The density of SiGe (P-6m2) is to be brought to 3.87 g/cm³, within 0.01 g/cm³, by adjusting the biaxial strain in the (10-10) plane. All runs use PET-OMat-S in UPET. Calculations are available only at the following settings: -1.5, -1, -0.5 and 0 %.

At 0 %, the initial calculation yields 3.81 g/cm³. At this stage the result is too low. It is known that stretching a crystal usually lowers its density. The search therefore moves to −1 %, where the value is 3.87 g/cm³. The value is sufficiently close to the target of 3.87 g/cm³, and the search is complete after two runs.